At which strain along [110] under uniaxial stress does the band gap of ZrHfN2F2 (P-4m2) reach 6.09 eV, within 0.01 eV? This section answers the question with GLLB-SC calculations in GPAW 26.7.0. For the structure relaxation, PBEsol was used, which is not the method behind the values shown here. Calculations are available at 0, +1, +2 and +3 % and at no other settings.

The search begins with a run at 0 %, which gives 6.15 eV. The first run used a setting at one end of the range, and its value came out too high. Only settings on one side remain, so the next run uses +2 %. It gives 5.98 eV. A linear estimate from the last two runs puts the target near +0.7 %. The nearest setting we can use is +1 %. It gives 6.09 eV. That is close enough to 6.09 eV, and no further runs are needed.

All runs described so far are summarised below, in the order in which they were performed.

```
strain (%)  band gap (eV)
0                    6.15
2                    5.98
1                    6.09
```